For BaSn2PbO6 (Amm2), the biaxial strain in the (001) plane is sought at which the in-plane stress comes to -3.07 GPa, with a tolerance of 0.30 GPa. Each run uses PET-OMAD-S+D3(BJ) as implemented in UPET 0.3.1. The available runs are restricted to the settings -1, -0.5, +0.5 and +1 %.

The initial run is made at -0.5 % and gives -1.53 GPa.

As the current value is too high and more stretching needs more tensile stress, the search moves to -1 %. The result there is -3.15 GPa.

The target of -3.07 GPa is reached at -1 %, where the result is -3.15 GPa, after two runs.